Films with (11-20) faces: selection by surface energy

Which of 12 films with (11-20) faces has a surface energy of 1.2 J/m², within 0.1 J/m²? Candidates are calculated one by one with PBEsol in GPAW. Mean nearest-neighbour distance of the candidates, from earlier calculations:

```
candidate,crystal structure,film,mean nearest-neighbour distance (Å)
KNaI2(11-20),R-3m,4.7 Å,3.106
LiAlS2(11-20),R3m,7.5 Å,2.223
TaWN2(11-20),P-6m2,7.2 Å,2.107
GeSiC2(11-20),R3m,7.9 Å,1.702
ZnCd2Te2S(11-20),P3m1,6.5 Å,2.536
Nb2Al(11-20),P6_3/mmc,4.6 Å,2.674
KAgMo2C2(11-20),P-6m2,9.3 Å,2.205
VGaGe2(11-20),P3m1,8.2 Å,2.506
BeGeAsP(11-20),R3m,3.8 Å,2.189
Si2Ge2SnC(11-20),P3m1,7.6 Å,2.175
Si4GeC(11-20),P3m1,5.4 Å,2.132
GaCuSeS(11-20),P3m1,5.8 Å,2.311
```

Earlier results for films with (11-20) faces show that a larger mean nearest-neighbour distance mostly comes with a lower surface energy. This guides the choice of candidate.

VGaGe2(11-20) is run first and gives 0.4 J/m².

The result is below target, so Si2Ge2SnC(11-20), with a smaller mean nearest-neighbour distance of 2.175 Å, is next. It gives 1.2 J/m².

That matches the target of 1.2 J/m², so this crystal is the answer. Search closed after two runs.